This section describes a search among 11 crystals of four elements for one whose longitudinal speed of sound equals 4.23 km/s, within 0.06 km/s. Each candidate is calculated individually with Stillinger-Weber in LAMMPS 22 Jul 2025.

The following table gives the volume per atom of each candidate, taken from previous calculations.

| candidate | structure | volume per atom (Å³) |
|---|---|---|
| Cd2Hg2Te3S | Pm | 31.350 |
| Zn4Hg4Se3S5 | Cm | 23.528 |
| ZnCd2HgS4 | P-4m2 | 23.526 |
| Zn4TeSeS2 | Pm | 22.899 |
| Zn2HgSeS2 | Cm | 22.614 |
| Cd5Hg2Te6Se | Imm2 | 32.937 |
| Cd5Te3SeS | Pm | 30.714 |
| ZnCdSeS | P3m1 | 23.599 |
| Zn6Te3Se2S | Pm | 25.112 |
| Zn2Hg3Se2S3 | R3m | 24.233 |
| Zn2CdTeSe2 | P3m1 | 26.242 |

Among crystals of four elements, a larger volume per atom has mostly been found together with a lower longitudinal speed of sound in earlier results, and the search is directed accordingly.

Cd2Hg2Te3S is taken as the first candidate. The calculated longitudinal speed of sound is 3.24 km/s. Since the result falls short of the target, the next candidate should have a smaller volume per atom. Zn6Te3Se2S, at 25.112 Å³, is selected and yields 4.81 km/s. From the last two results, a linear estimate indicates a volume per atom of approximately 27.416 Å³. The next candidate is therefore Zn2CdTeSe2 (26.242 Å³), with the result 4.23 km/s. The value agrees with the target of 4.23 km/s within the tolerance, so this crystal is the one being looked for.